We search 9 crystals of space group P-31m for a formation energy of −0.48 eV/atom, within 0.07 eV/atom. One candidate is calculated at a time, with MACE-MPA-0 in MACE.

Below is the mean nearest-neighbour distance for each candidate. These values come from earlier calculations.

```
candidate    mean nearest-neighbour distance (Å)
AlGaIn2O4                                  2.062
Al5InAg6O12                                2.008
CuAuSn2                                    2.728
PdAs2O6                                    1.914
LiGaPb2O6                                  2.087
Nb6CN2                                     2.179
Ti6NO2                                     2.078
Zr10AlSnPb6                                2.937
W2N                                        2.122
```

For crystals of space group P-31m, earlier results link the two properties. Those with a larger mean nearest-neighbour distance mostly have a higher formation energy. The next candidate is chosen on this basis.

The search begins with Ti6NO2, which gives −1.71 eV/atom. This falls short. The next candidate, CuAuSn2, has a larger mean nearest-neighbour distance of 2.728 Å. Its result is −0.10 eV/atom. The result is above the target. Next is Nb6CN2, whose mean nearest-neighbour distance is smaller, at 2.179 Å. It gives −0.75 eV/atom. The search ends without a match. Based on the results so far and the search rule, the wanted crystal should have a mean nearest-neighbour distance between 2.179 Å and 2.728 Å. No untried candidate has a mean nearest-neighbour distance in that range. The closest result was for Nb6CN2, with −0.75 eV/atom.